Crystals that contain scandium: search for a set band gap

This search looked for a crystal among 11 crystals that contain scandium whose band gap came to 1.262 eV within 0.090 eV, calculating each candidate in turn with r2SCAN in VASP. The following table gives the mean nearest-neighbour distance of the candidates, as found in earlier calculations.

```
candidate,structure,mean nearest-neighbour distance (Å)
Sc2PbB2Se7,R32,2.17
YScB2N4,Cm,1.66
YScAl2N4,P2/m,2.15
Y2ScInN4,I4/mmm,2.33
ScAl2InN4,P3m1,1.95
ScAl2Ga3N6,P-4m2,1.94
Sc2MnAlC,P4/mmm,2.24
ScOs2,P6_3/mmc,2.69
LuSc2AlN4,I-4m2,2.17
Sc3Al2GaN6,Amm2,1.97
ScAlB2N4,P3m1,1.67
```

Earlier results for crystals that contain scandium had shown that those with a larger mean nearest-neighbour distance mostly had a smaller band gap. This guided the choice of candidates. LuSc2AlN4 was calculated first and gave 0.647 eV. The result fell short of the target, and Sc3Al2GaN6, whose mean nearest-neighbour distance was 1.97 Å, was chosen for its smaller mean nearest-neighbour distance. It gave 1.981 eV. A linear estimate from the last two results placed the target near a mean nearest-neighbour distance of 2.08 Å. The closest remaining candidate was YScAl2N4, at 2.15 Å, which gave 1.040 eV. The search ended without a match. From the results so far and the rule that guided the search, the wanted crystal was expected to have a mean nearest-neighbour distance between 1.97 Å and 2.15 Å, but none of the untried candidates fell in that range. The closest result was that of YScAl2N4, at 1.040 eV.